## A target density among crystals of three elements

Calculations with PBEsol in VASP are made one candidate at a time, to find which of 9 crystals of three elements has a density of 3.2 g/cm³, within 0.2 g/cm³.

The mean atomic mass of every candidate is already known and is listed below.

```
candidate                 mean atomic mass (u)
In2B3Sb5 (R3m)                           87.09
Ba2Si3Ge (C222)                          71.92
Au2SnSe3 (Imm2)                         124.93
LiPN2 (I-42d)                            16.48
Lu3GaN4 (Pm-3m)                          81.33
Zn3CdSe8 (R-3)                           78.36
KMgF3 (cubic perovskite)                 24.08
SiCO4 (I4_1md)                           17.35
LiSmO2 (P6_3/mmc)                        47.32
```

For crystals of three elements, earlier calculations suggest that the density is mostly higher when the mean atomic mass is higher. The choice of candidates follows that trend.

A calculation for In2B3Sb5 opens the search and yields 6.2 g/cm³.

Since the value is above the target, LiSmO2 follows, its mean atomic mass of 47.32 u being lower. It returns 5.0 g/cm³.

Above the target, then. Next in line is KMgF3, chosen for its lower mean atomic mass of 24.08 u, and it gives 3.2 g/cm³.

This crystal fits, and the search ends here.